Among 15 crystals that contain platinum, the aim is to find one with a density of 18.152 g/cm³, within 0.300 g/cm³, by calculating the density with MACE-MPA-0 in MACE for one candidate after another. Each candidate's mean atomic mass is known beforehand and appears in the table below.

| candidate | structure | mean atomic mass (u) |
|---|---|---|
| Fe7Pt | Cmmm | 73.2 |
| Ni3Pt | P2/m | 92.8 |
| Ga2Cd3Pt3 | Pmm2 | 132.7 |
| ScTaPt2 | Amm2 | 154.0 |
| Al2Pt | antifluorite | 83.0 |
| Fe2Co3Pt3 | P-4m2 | 109.2 |
| MnFePdPt5 | Amm2 | 149.1 |
| NiCu2Pt | I4/mmm | 95.2 |
| NiPtRh6 | P-6m2 | 108.9 |
| Al3Pd3PtGe | R3 | 83.5 |
| AgPt3 | Cmmm | 173.3 |
| Ti2PdPtSi2 | Pmn2_1 | 75.6 |
| InCuPt | half-Heusler | 124.5 |
| CoNiPdPt | P2/m | 104.8 |
| ZnPt3O6 | Cmmm | 74.7 |

Since earlier results for crystals that contain platinum show a higher mean atomic mass mostly going with a higher density, the candidates are chosen accordingly.

Calculated first, NiPtRh6 gives 12.904 g/cm³.

The value falls short, so the choice falls on a higher mean atomic mass: AgPt3 (173.3 u) yields 18.107 g/cm³.

Since this is within the tolerance of the target value, this crystal is the one that was looked for, found after two runs.